To find a crystal with a density of 2.725 g/cm³, within 0.200 g/cm³, candidates from a set of 12 crystals of space group P-43m are calculated one by one. The calculations use MACE-MPA-0 in MACE 0.3.16. Below, the candidates are listed with their mean atomic mass, which did not need to be calculated for the search.

```
candidate  mean atomic mass (u)
Rb4TiSe4                  78.40
Na3TaS4                   47.27
In7Au4Sn                 142.53
GaAl3N4                   25.84
Pr3BePSe4                 86.51
In7Cu4Sn                  98.05
Na7LiSe4                  40.31
AlB3P4                    22.91
Cd4SeS3                   78.10
Rb4ZrSe4                  83.22
In4P3N                    70.78
Rb4HfSe4                  92.92
```

Among crystals of space group P-43m, earlier results suggest that a higher mean atomic mass mostly goes with a higher density. The search uses this to choose the next candidate.

1. First, Rb4ZrSe4 is calculated. Its density is 3.648 g/cm³.
2. To bring the result down, the search picks a crystal with a lower mean atomic mass: In4P3N (70.78 u). It gives 5.018 g/cm³.
3. Against the rule of thumb, the result moved away from the target with In4P3N. The mean atomic mass does not account for everything, so the search goes on. To bring the result down, the search picks a crystal with a lower mean atomic mass: Na7LiSe4 (40.31 u). It gives 2.589 g/cm³.

This is the crystal that was looked for, found after three runs.